## Which share of C replaced by N gives Nb2C (CdI2 type) the wanted lattice parameter c

I looked for the share of C replaced by N that gives Nb2C (CdI2 type) a lattice parameter c of 4.9631 Å, allowing 0.0020 Å either way. The calculations use PBE in CP2K. The available runs cover 0, 11.11, 16.67 and 25 % and nothing in between.

I start at 11.11 % and get 4.9720 Å. Since the result is too high and one point gives no direction, I add a run at 16.67 %. It gives 4.9618 Å. That is within the tolerance, so I ended the search here after two runs. An interpolation between the runs puts exactly 4.9631 Å at about 15.96 %.